## Progress on finding the strain along [001] under uniaxial stress that gives Al4GaAs5 (Cm) the wanted volume per atom

Our aim was to locate the strain along [001] under uniaxial stress at which Al4GaAs5 (Cm) has a volume per atom of 22.84 Å³, allowing a deviation of 0.02 Å³, and we did this through a series of PBEsol calculations in GPAW. Only the settings -3, -2, -1 and 0 % were available for runs, and no values between them have been computed.

A first run at -2 % yielded 22.72 Å³. The value obtained so far was too low, and since stretching a crystal usually gives it more volume, the search moved to 0 %, which gave 22.98 Å³.

Following a straight line through the previous two results, we expected to meet the target at about -1.1 %. The closest available setting, -1 %, gave 22.85 Å³. Since this is within the tolerance, the search was complete.

To close this part of the report, the table below sets out each run in the order in which it was made.

```
strain (%)  volume per atom (Å³)
-2                         22.72
0                          22.98
-1                         22.85
```